### How I found the share of Ga replaced by Al for a chosen volume per atom in Ga2In2Se3S (P3m1)

I wanted to find the share of Ga replaced by Al at which Ga2In2Se3S (P3m1) has a volume per atom of 25.874 Å³, give or take 0.020 Å³, and used PET-OMat-S+D3(BJ) in UPET to get there. The only settings I can do runs at are 0, 25, 50, 75 and 100 %.

At 75 % the first calculation gives 25.811 Å³. The value is below the target, and with a single point I can't tell the direction, so I tried 25 % next, which gives 25.987 Å³. The straight line through the last two results hits the target around 57 %. The closest setting is 50 %, and that gives 25.871 Å³. That falls inside the tolerance, and the search took three runs in total.